### Locating the strain along [001] under uniaxial stress that yields a desired band gap for NaMgAs (P4/nmm)

Using GPAW 26.7.0 with HSE06@PBE, we search for the strain along [001] under uniaxial stress that brings the band gap of NaMgAs (P4/nmm) to 1.577 eV within 0.007 eV. These calculations start from structures relaxed with PBE. Runs can be carried out only at -1.5, -0.75, 0, +0.75 and +1.5 %, with no intermediate settings.

The search begins at 0 %, with a result of 1.642 eV.

The value is too high. To learn which way to move, a second run at -1.5 % is made, giving 1.705 eV.

From a straight line through the last two runs, the target lies near +1.55 %. Running at the nearest setting, +1.5 %, yields 1.573 eV.

No further adjustment is required, as this result meets the tolerance.